## Finding a target minimum direct gap among sheets that contain sulfur

In this part I wanted to find out which of 15 sheets that contain sulfur has a minimum direct gap of 1.05 eV, within 0.05 eV. I calculated the minimum direct gap for one candidate at a time with PBE+D3(BJ) in VASP.

The table below lists the mean nearest-neighbour distance of each candidate, taken from earlier calculations.

| candidate | form | mean nearest-neighbour distance (Å) |
|---|---|---|
| W2Mo2Se3S5 | 2 layers | 2.4328 |
| BiSbTe2S | turned 180°, Te over Te | 2.9604 |
| HfPtS4 | 2 layers | 2.4259 |
| ZrHf2TiS8 | single layer | 2.4954 |
| Bi3SbTe3S3 | single layer | 2.8931 |
| ZrHf3S8 | 2 layers | 2.5388 |
| Zr2HfSnS8 | 2 layers | 2.5414 |
| PdPtS4 | single layer | 2.3856 |
| TiSn2Se2S4 | single layer | 2.5346 |
| Bi4Te4SeS | 2 layers | 3.0292 |
| Al2SeS | parallel, Se over Al | 2.3830 |
| Bi2Sb2TeSe3S2 | single layer | 2.8129 |
| GeS2 | single layer | 2.2469 |
| WTeS | parallel, S over W | 2.5247 |
| Pt4SeS7 | single layer | 2.3980 |

For sheets that contain sulfur, earlier results suggest that the minimum direct gap is mostly smaller when the mean nearest-neighbour distance is larger. I used this rule to pick candidates.

1. The search started with PdPtS4, whose minimum direct gap turned out to be 1.26 eV.
2. The value was too high. I therefore picked W2Mo2Se3S5, with a larger mean nearest-neighbour distance of 2.4328 Å, and got 1.42 eV.
3. The result for W2Mo2Se3S5 moved away from the target, against the rule of thumb, so the mean nearest-neighbour distance is clearly not all that matters. I continued the search anyway. To bring the result down, I went to ZrHf3S8, which has a larger mean nearest-neighbour distance (2.5388 Å). Its result was 1.06 eV.

So this is the crystal I was searching for, and I stopped at this point.